## Finding the biaxial strain in the (001) plane at which WMo3 (P2/m) reaches a target volume per atom

The aim of this numerical experiment is to find the biaxial strain in the (001) plane at which the volume per atom of WMo3 (P2/m) reaches 16.145 Å³, within 0.010 Å³, using SevenNet-l3i5 calculations in SevenNet. The setup permits computations at -0.75, 0, +0.75 and +1.5 %, and no further settings are included in the series.

The search opens with a run at 0 %, which gives 16.012 Å³. As the current result is too low and stretching a crystal usually gives it more volume, the search continues on the side this indicates, with +1.5 %. That run gives 16.149 Å³. The target of 16.145 Å³ is thus met within the tolerance, which concludes the search. An interpolation between the calculated points indicates that the value would equal 16.145 Å³ at roughly +1.456 %.